### Finding the biaxial strain in the (100) plane that gives TaPO5 (C2/c) a chosen minimum direct gap

We want to find the biaxial strain in the (100) plane at which TaPO5 (C2/c) has a minimum direct gap of 3.58 eV, with a tolerance of 0.01 eV. To do this, we run PBEsol calculations in SIESTA at several settings. Only a fixed set of settings is available for the runs, namely -3.6, -2.4, -1.2 and 0 %.

We begin at 0 % and obtain 3.55 eV.

We started at the edge of the range of settings. That result was too low, which left only the settings on one side as candidates. Of these, -2.4 % came next, with a result of 3.62 eV.

The last two runs define a straight line, and it meets the target at about -1.0 %. Since -1.2 % is the nearest setting we can use, we run there and find 3.59 eV.

That is close enough to the target of 3.58 eV, and no further runs were needed. In total the search took three runs.

To see the runs side by side, the table below gives each of them in the order it was carried out.

```json
[
  {"strain (%)": 0, "minimum direct gap (eV)": 3.55},
  {"strain (%)": -2.4, "minimum direct gap (eV)": 3.62},
  {"strain (%)": -1.2, "minimum direct gap (eV)": 3.59}
]
```